Which strain along the line at right angles to a shortest lattice vector under uniaxial stress gives NiO (single layer) the wanted maximum atomic spin moment

WC calculations in FLEUR are used to find the strain along the line at right angles to a shortest lattice vector under uniaxial stress that gives NiO (single layer) a maximum atomic spin moment of 0.824 μB. A result within 0.005 μB counts as a match. Structures were relaxed beforehand with PBEsol. The choice of setting is limited to -2.4, -1.2, 0, +1.2 and +2.4 %.

At +1.2 %, the first result is 0.860 μB.

The value is above the target. A second run at -1.2 % is needed to find the direction. It gives 0.821 μB. The result meets the target within the tolerance. No further runs are needed.